# AlBN2 (C2/m): adjusting pressure to obtain a required band gap

The band gap of AlBN2 (C2/m) is to be brought to 2.547 eV, within 0.030 eV, by adjusting the pressure. All runs use LDA in Quantum ESPRESSO. The crystal structures had been relaxed beforehand with rev-vdW-DF2. Only the settings 0, 1.5, 3 and 4.5 GPa are accessible to the calculations.

The first run, at 0 GPa, gives 2.930 eV. An extreme setting was used for the first run, and the resulting value exceeded the target. The remaining settings all lie on one side of it. Of these, 1.5 GPa came next and gave 2.777 eV.

Moving further in the same direction, the next run is made at 3 GPa, with the result 2.539 eV. The value is sufficiently close to the target of 2.547 eV, and the search is complete after three runs.